At which biaxial strain in the (001) plane does the band gap of CsSnBrCl2 (P4/mmm) come to 0.72 eV, within 0.02 eV? Calculations with PBEsol, run in ABINIT, are used to find out. Results can only be obtained for 0, +1, +2 and +3 %.

The initial calculation, at 0 %, returns 0.31 eV.

With the first result too low at an end of the range, only one side of the settings was left to try. Setting +1 % came next and yielded 0.46 eV.

A straight line through the last two runs reaches the target at about +2.7 %. The nearest available setting is +3 %, which gives 0.72 eV.

This meets the target within the tolerance, so the search is complete after three runs.